This search uses PBE in CP2K to find out at which biaxial strain in the (001) plane the volume per atom of KTaO3 (cubic perovskite) comes to 12.61 Å³, within 0.04 Å³. Runs can be done only at -2, -1, 0, +1 and +2 %, and at no other settings.

First up is 0 %, giving 12.83 Å³. So far the result is too high, and stretching a crystal usually gives it more volume. That points to −1 %, and the run there gives 12.63 Å³. This is close enough to 12.61 Å³, and the search ends.